In this exercise, the maximum zone-centre phonon frequency without LO shift of 11 crystals that contain yttrium is calculated candidate by candidate with SevenNet-l3i5+D3(BJ) in SevenNet 0.13.0, until one is found at 625.5 cm⁻¹ within 10.0 cm⁻¹. Earlier calculations provide the mean nearest-neighbour distance for every candidate. These values are collected below.

```
candidate         mean nearest-neighbour distance (Å)
YSc2In2N5 (R3m)                                 2.312
Y2ScInO6 (R3)                                   2.133
Y2SiGeO7 (Cm)                                   1.789
YAlN2 (P-6m2)                                   2.149
YTaBr7F (P1)                                    2.434
LuY2ScO6 (I-42m)                                2.197
Y2ScAlN4 (P-42m)                                2.053
YScTa2O8 (P2)                                   1.974
Lu2YTiO6 (R32)                                  2.048
Y2AlGaO6 (Cm)                                   1.997
YScF6 (P-3m1)                                   2.169
```

Among crystals that contain yttrium, a larger mean nearest-neighbour distance has mostly gone together with a lower maximum zone-centre phonon frequency without LO shift in earlier results. We use this tendency to choose among the candidates.

The search starts at Y2AlGaO6, whose calculated maximum zone-centre phonon frequency without LO shift is 749.6 cm⁻¹. Too high a value calls for a larger mean nearest-neighbour distance. The next candidate is YAlN2, at 2.149 Å, and it yields 650.2 cm⁻¹. Joining the last two results by a straight line, we expect the target at a mean nearest-neighbour distance of roughly 2.187 Å. Among the candidates left, LuY2ScO6 (2.197 Å) is nearest, and its result is 859.1 cm⁻¹. The result for LuY2ScO6 does not follow the expected tendency, moving away from the target. We conclude that the mean nearest-neighbour distance is not all that counts and carry on. As the result is too high, we proceed to YTaBr7F, whose mean nearest-neighbour distance of 2.434 Å is larger. The calculation gives 439.1 cm⁻¹. Assuming a straight-line relation between the last two results, we arrive at a mean nearest-neighbour distance of about 2.329 Å. Taking YSc2In2N5, at 2.312 Å the nearest remaining, we find 632.3 cm⁻¹. For YSc2In2N5 we obtain 632.3 cm⁻¹, which satisfies the condition. This concludes the search after five runs.